## Density of SnS (Pnma) as a function of strain along [001] under uniaxial stress

The workflow varies the strain along [001] under uniaxial stress for SnS (Pnma). It stops when the calculated density is within 0.004 g/cm³ of 5.390 g/cm³. All runs use PBEsol in VASP. Runs are possible only at the following settings: -2, -1, 0, +1 and +2 %.

The starting setting is 0 %. The calculated value there is 5.347 g/cm³.

The current value is too low. It is known that stretching a crystal usually lowers its density. The search therefore moves to -2 %, which gives 5.388 g/cm³.

The target of 5.390 g/cm³ is reached within the tolerance. The search stops after two runs.